Among 9 crystals of space group Pnma, I searched for one whose density is 2.9 g/cm³ to within 0.2 g/cm³. Each candidate was calculated separately with PET-OMat-S+D3(BJ) in UPET 0.3.1. The table below lists the mean atomic mass of each candidate, which was already known.

| candidate | mean atomic mass (u) |
|---|---|
| BiSeCl | 108 |
| H4CN2O | 8 |
| ScSbSe3 | 81 |
| CaH2 | 14 |
| NaMgF3 | 21 |
| K3LiGe4 | 52 |
| HgSe | 140 |
| SbSI | 94 |
| TaVO5 | 45 |

I guide the choice by a trend seen in earlier results for crystals of space group Pnma: those with a higher mean atomic mass mostly have a higher density.

1. I began with BiSeCl, whose density I calculated as 6.5 g/cm³.
2. To bring the value down, I picked TaVO5, with a lower mean atomic mass (45 u), and got 4.4 g/cm³.
3. The result is above the target. Next came CaH2, with a lower mean atomic mass of 14 u, which gave 2.1 g/cm³.
4. From a straight line through the last two results, the target lies at a mean atomic mass of about 25 u. The run for NaMgF3, the nearest remaining candidate at 21 u, gave 3.0 g/cm³.

With this result inside the tolerance, I have found the crystal, after four runs.